The search covered 14 crystals that contain germanium, and the aim was a Debye temperature of 774 K, within 20 K. The Debye temperature was obtained for each candidate in turn with PET-MAD-S 1.6 in UPET. Values of the mean nearest-neighbour distance, known for each candidate from earlier work, are given in the table below.

```
candidate             mean nearest-neighbour distance (Å)
Zr2Ta2Si3Ge (Pm)                                    2.607
SiGe (Cm)                                           2.383
Ge3Sn2 (Cm)                                         2.543
TiW3Ge8 (Pm)                                        2.595
W2Si3Ge (P4mm)                                      2.597
ZnGeTe2 (R-3m)                                      2.903
Li2La2Si2Ge (Cmc2_1)                                2.726
Si2Ge9C5 (Pm)                                       1.967
LuIn2Ge (P4/mmm)                                    2.992
Si4GeC5 (R3m)                                       1.891
GeSn6Pb9 (R3m)                                      2.870
Si3GeC2 (Cmc2_1)                                    1.976
AuGe2 (fluorite)                                    2.712
BaGaGeF (P4/nmm)                                    2.635
```

Among crystals that contain germanium, a larger mean nearest-neighbour distance had mostly gone with a lower Debye temperature in earlier results. The choice of candidates followed this trend.

A first calculation, for W2Si3Ge, gave a Debye temperature of 543 K. Too low a value led to SiGe, whose mean nearest-neighbour distance of 2.383 Å was smaller. The calculation gave 416 K. The calculation for SiGe went against the rule of thumb and led away from the target. Evidently more than the mean nearest-neighbour distance mattered. The search went on. As the value was below the target, Si4GeC5 was calculated next, having a smaller mean nearest-neighbour distance, 1.891 Å. It gave 997 K. A straight line through the last two results put the target at a mean nearest-neighbour distance of about 2.080 Å. Of the candidates left, Si3GeC2 came nearest, at 1.976 Å, and it gave 766 K. This crystal was therefore the one sought, and the search ended after four runs.